# Searching crystals that contain silicon for a target band gap

Among 12 crystals that contain silicon, we look for one with a band gap of 6.02 eV within 0.20 eV, calculating the band gap with MS2 in GPAW 26.7.0 for one candidate at a time. A relaxation with PBEsol provides the crystal structures used here. We start from the known mean atomic mass of the candidates, listed below.

```
candidate,structure,mean atomic mass (u)
ZrSiO4,P4/nbm,30.55
HfSiO4,I4_1/amd,45.10
NiSi,Pmmn,43.39
CoSi,P2_13,43.51
SnSiO4,I4_1md,35.13
HfSi4C5,P3m1,35.09
SrTiSi2,Pmc2_1,47.91
Si4GeC,P3m1,32.83
MgSiN2,Pna2_1,20.10
SiO2,rutile,20.03
Si3GeSnC3,Pm,38.95
SiGeO4,I4_1md,27.45
```

The choice follows a trend from earlier results for crystals that contain silicon: where the mean atomic mass is higher, the band gap is mostly smaller. We begin with Si3GeSnC3, which gives 0.00 eV. To bring the result up, we take a crystal with a lower mean atomic mass, namely SiO2 at 20.03 u. Its result is 6.05 eV. The result matches the target within the tolerance, which identifies this crystal as the one sought.